### Screening crystals of space group R3 that contain oxygen for a set value of band gap

Among 10 crystals of space group R3 that contain oxygen, one is sought whose band gap equals 2.14 eV to within 0.10 eV. Candidates are calculated one by one with LDA in SIESTA. Relaxation of the structures was done separately, with PBE, before the present calculations.

Known values of mean atomic mass for the candidates are listed below.

```
candidate   mean atomic mass (u)
SrMnFeBiO6                  50.3
Sc2AlGaO6                   28.3
TiIn3O6                     48.8
MgZnSiGeO6                  28.6
CaSc2SnO6                   34.5
Li2TaNbO6                   38.4
MgZnGe2O6                   33.1
LiTaNbHO6                   37.8
Al3InO6                     29.2
BaSc2SnO6                   44.2
```

In earlier results for crystals of space group R3 that contain oxygen, the mean atomic mass and the band gap mostly move in opposite directions: a higher mean atomic mass comes with a smaller band gap. The search uses this.

The first candidate is SrMnFeBiO6. Its band gap comes out as 0.00 eV.

Since the value is too low, the search moves to a lower mean atomic mass. Li2TaNbO6, with 38.4 u, gives 3.35 eV.

A linear estimate places the target at a mean atomic mass of about 42.7 u. Among those not yet calculated, BaSc2SnO6 comes closest with 44.2 u. It yields 2.74 eV.

A straight line through the last two results puts the target at a mean atomic mass of about 49.9 u. Of the remaining candidates, TiIn3O6 is nearest, with 48.8 u. It gives 0.00 eV.

No crystal was found. The mean atomic mass sought lies between 44.2 u and 48.8 u, according to the results obtained and the rule that directed the search. There is no untried candidate within these bounds. Of the crystals computed in four runs, BaSc2SnO6 came closest, with 2.74 eV.